Films with (110) faces with a chosen electron affinity

Among 9 films with (110) faces, one is wanted with an electron affinity of 2.28 eV, give or take 0.08 eV. The electron affinity comes from HSE06+D3(BJ) calculations in VASP, run for one candidate at a time. All calculations start from structures that had already been relaxed with r2SCAN.

Earlier calculations already give the band gap for every candidate, as listed here.

| candidate | crystal structure | film | band gap (eV) |
|---|---|---|---|
| Ca2AuN(110) | Cmcm | 10.3 Å | 0.256 |
| CdGeAs2(110) | I-42d | 8.4 Å | 1.237 |
| RbKIBr(110) | P4/mmm | 13.8 Å | 5.083 |
| CdO(110) | zinc blende | 10.8 Å | 1.497 |
| InAs(110) | zinc blende | 12.9 Å | 1.201 |
| LiGe2N3(110) | Cmc2_1 | 14.3 Å | 3.894 |
| MgO(110) | zinc blende | 6.5 Å | 4.389 |
| CdSnAs2(110) | I-42d | 4.3 Å | 1.694 |
| BeSnAs2(110) | I-42d | 15.8 Å | 0.960 |

As a guide, earlier results show that films with (110) faces with a larger band gap mostly have a smaller electron affinity.

A first calculation for RbKIBr(110) yields an electron affinity of 1.43 eV. The value falls short, so the search turns to LiGe2N3(110), whose band gap is smaller at 3.894 eV. Its result is 2.62 eV. A linear estimate from the last two results points to a band gap of about 4.234 eV. MgO(110), at 4.389 eV, is the nearest of those left, and its result is 2.29 eV. The result falls within the tolerance, so this crystal is the answer and no more candidates need checking.